At which biaxial strain in the (0001) plane does the volume per atom of Gd2PSe (R-3m) reach 24.46 Å³, within 0.02 Å³? I answer this with PET-OMat-S calculations in UPET. Keep in mind that the calculations cover just 0, +0.5, +1 and +1.5 %. Values in between were not computed.

At 0 %, the first result is 24.33 Å³. The value so far is too low. Since stretching a crystal usually gives it more volume, I know which side to search on, and I try +1 % next. It gives 24.58 Å³. The linear estimate from the last two runs is about +0.52 %. I use +0.5 %, the nearest available setting, which gives 24.46 Å³. This meets the target of 24.46 Å³ within the tolerance, and the search stops.